Which thickness of a film with (10-10) faces gives BP (wurtzite) an ionisation energy of 4.93 eV, within 0.03 eV? This is found by calculation, with PBEsol in VASP. The available settings are 5.5, 8.3, 11 and 13.8 Å, and no others.

At 8.3 Å, the first calculation gives 5.11 eV. Too high. The direction is not yet known, so a second run is made at 11 Å. It gives 4.99 eV.

Right direction, too short a step. At 13.8 Å, further on, the value is 4.92 eV. That meets the target of 4.93 eV within the tolerance, so no further runs are needed.